Tuning the lattice parameter a of MgZnAl4O8 (F-43m) by pressure

At what pressure does MgZnAl4O8 (F-43m) have a lattice parameter a of 8.0427 Å, to within 0.0100 Å? I find out with calculations in the chgnet package, using CHGNet 0.3.0. Calculations can be done at 0, 5, 10 and 20 GPa and at no other settings.

A first calculation at 5 GPa yields 8.1025 Å. I next try 20 GPa, because the current value is too high and pressure usually shortens the lattice parameters. The run gives 7.9306 Å.

The linear estimate through the last two points is 10.2 GPa. Taking the nearest available setting, 10 GPa, I obtain 8.0413 Å. The result falls inside the tolerance, and I stop the search at this point.